Sought: the biaxial strain in the (0001) plane at which Mo2Te2SeS (P3m1) has a mean nearest-neighbour distance of 2.5781 Å, within 0.0010 Å. Calculated with r2SCAN+rVV10 in VASP. Runs are possible only at the following settings: -2, -1, 0, +1 and +2 %.

The search starts at 0 %, with a result of 2.5915 Å. So far the result is too high, and because stretching a crystal usually moves its atoms apart, the search moves to -1 %: 2.5848 Å.

Taking the last two runs as a straight line, the target falls at about -2.0 %. The closest setting available, -2 %, yields 2.5784 Å. That is close enough to the target, so the search stops here.